This section looks at the bulk modulus of CaTe (rock salt). We look for the share of Te replaced by Se where it equals 42.59 GPa, within 0.60 GPa. All runs use PBEsol in VASP. The runs are limited to 0, 25, 50, 75 and 100 %.

At 100 %, the first run gives 52.09 GPa. The search started at one end of the range, and the result was too high. That leaves only the settings on one side. I chose 50 % for the next run. The result was 45.15 GPa.

Fitting a straight line to the last two runs, we expect the target at about 32 %. We run at 25 %, as close as we can get. The result is 42.60 GPa. This is within the tolerance of the target, so the search ends.